The task was to determine the pressure that brings the lattice parameter a of CrMo3CN3 (Pm) to 5.564 Å within 0.001 Å. I used PBE in SIESTA for this. Runs are possible only at the following settings: 0, 1.5, 3 and 6 GPa.

The first run, at 6 GPa, gave 5.541 Å.

With the result too low, I relied on the fact that pressure usually shortens the lattice parameters. That points towards 1.5 GPa, which gave 5.560 Å.

Drawing a straight line through the last two results, one arrives at about 0.6 GPa. The closest setting available is 0 GPa, and it gave 5.567 Å.

The target of 5.564 Å falls between the results for the neighbouring settings 0 GPa and 1.5 GPa. Since neither result is within the tolerance, no setting qualifies. The best available is 0 GPa, with 5.567 Å, and a linear estimate between the two results gives about 0.6 GPa.